Which of 13 crystals that contain nitrogen has an exciton binding energy of 0.346 eV, within 0.040 eV? I calculated the exciton binding energy with HSE06+BSE in VASP, one candidate at a time. I had relaxed the crystal structures with r2SCAN before these calculations.

Earlier calculations give the refractive index at 589 nm with excitons of all candidates, as listed below.

```
candidate  structure  refractive index at 589 nm, with excitons
SiBPN4            R3                                       2.03
NaPN2          I-42d                                       2.01
CuBC4N4        P-43m                                       1.96
MgCN2       P6_3/mmc                                       1.89
AlBN2         Pmn2_1                                       2.20
Y2CN2O2        P-3m1                                       2.04
Si5SnN8           Pm                                       2.14
CaSiN2         I-42d                                       2.26
ZrZnN2          P3m1                                       2.98
AlBN2         Pmc2_1                                       2.21
CuCSN            R3m                                       2.41
P3N5            Imm2                                       2.28
AgCSN            R3m                                       2.07
```

I relied on a trend seen in earlier results for crystals that contain nitrogen: where the refractive index at 589 nm with excitons is higher, the exciton binding energy mostly falls.

A first run for SiBPN4 gives 0.852 eV.

The result lies above the target, so the next candidate was CuCSN, with a higher refractive index at 589 nm with excitons of 2.41. Its result is 0.322 eV.

So this is the crystal that the search was meant to find, reached after two runs.